The aim was to find the biaxial strain in the (001) plane for which the strain normal to the plane of HfTi6N7 (I4/mmm) equals 0.912 % within 0.090 %. All runs used r2SCAN in VASP 6.6.1. Calculations are available only at the following settings: -2, -1, +1 and +2 %.

The search started at +2 % with a result of -0.891 %. Because a crystal that is stretched in a plane usually gets thinner across it, a value that is too low indicates on which side the target lies. The next run was therefore made at +1 % and yielded -0.453 %.

The straight line through the last two points meets the target at roughly -2.1 %. We therefore ran -2 %, the nearest available setting, and obtained 0.916 %. This lies within the tolerance of the target value, and the search therefore stops here.